The question addressed is which strain along [001] under uniaxial stress gives Mn2Al6Cu3Re (C2/m) a volume per atom of 13.75 Å³ to within 0.01 Å³. The answer comes from a series of PET-OMat-S calculations in UPET 0.3.1. No runs can be made between the listed settings, which are 0, +1.5, +3 and +4.5 %.

The first run, at 0 %, gives 13.56 Å³. The value obtained so far is too low. Because stretching a crystal usually gives it more volume, the search moves to +3 %, which gives 13.69 Å³. A linear estimate based on the last two runs gives about +4.4 %, and the run at the nearest available setting, +4.5 %, results in 13.75 Å³. This result lies within the tolerance around the target of 13.75 Å³, so the search stops here after three runs.